The search is for one of 11 crystals with the spinel structure with a formation energy of −0.909 eV/atom, give or take 0.050 eV/atom. Each candidate is calculated in turn with PBEsol in VASP. The table below gives the mean atomic mass, which is known for all candidates:

```
candidate	mean atomic mass (u)
ZnRh2O4	47.9
TiMn2O4	31.7
ZrSi2N4	29.1
Mg2GeO4	26.5
FeNi2O4	33.9
VCr2O4	31.3
In2NiS4	59.5
Co2CuO4	35.1
CdRh2O4	54.6
V2MnO4	31.5
In2CuO4	51.0
```

Past results for crystals with the spinel structure point the way, since a higher mean atomic mass in these crystals has mostly come with a higher formation energy. ZnRh2O4 goes first, and its formation energy comes out at −1.009 eV/atom. The value lies below the target. A crystal with a higher mean atomic mass should help, so In2CuO4 (51.0 u) is next, giving −1.226 eV/atom. In2CuO4 breaks the rule of thumb. Its result lies further from the target, which shows that the mean atomic mass alone does not decide the outcome. Since the value falls short, we look for a higher mean atomic mass and choose CdRh2O4, with 54.6 u. Its result is −0.914 eV/atom. With this result, the search is over: this is the crystal we wanted, found after three runs.